A target surface energy among films with (010) faces that contain germanium

Which of 9 films with (010) faces that contain germanium has a surface energy of 0.94 J/m², within 0.03 J/m²? To find out, we calculate the surface energy with CHGNet 0.3.0 in the chgnet package, one candidate at a time. Before starting, it helps to look at the mean nearest-neighbour distance of the candidates, which earlier calculations have already provided.

| candidate | crystal structure | film | mean nearest-neighbour distance (Å) |
|---|---|---|---|
| PdGe(010) | Pnma | 7.1 Å | 2.5079 |
| Ge2TeSe(010) | Cm | 4.0 Å | 2.6717 |
| CoNiGe2(010) | Pmn2_1 | 10.5 Å | 2.3531 |
| TiSiGe(010) | Fdd2 | 6.4 Å | 2.6279 |
| HfGe2(010) | Cmcm | 7.4 Å | 2.7697 |
| NiPtGe2(010) | Pmn2_1 | 5.6 Å | 2.4010 |
| PtIrSiGe(010) | P2_1/m | 3.6 Å | 2.3950 |
| Si4GeC3(010) | Cm | 4.8 Å | 1.9168 |
| Si2GeN4(010) | P2_1/m | 4.4 Å | 1.7109 |

To choose among the candidates, we relied on a trend seen in earlier results for films with (010) faces that contain germanium: a larger mean nearest-neighbour distance mostly goes with a lower surface energy.

We start with CoNiGe2(010). Its surface energy is 1.30 J/m². Since we are above the target, we look for a larger mean nearest-neighbour distance. For TiSiGe(010) it is 2.6279 Å, and the result is 0.89 J/m². Since we are below the target, we look for a smaller mean nearest-neighbour distance. For PdGe(010) it is 2.5079 Å, and the result is 0.61 J/m². The result for PdGe(010) moved away from the target, against the rule of thumb. So the mean nearest-neighbour distance is not all that counts, and we continue the search. We need to bring the value up, so the next crystal should have a smaller mean nearest-neighbour distance. We pick PtIrSiGe(010) (2.3950 Å) and get 0.92 J/m². That matches the target of 0.94 J/m², and so this crystal is the one sought. The search took four runs in total.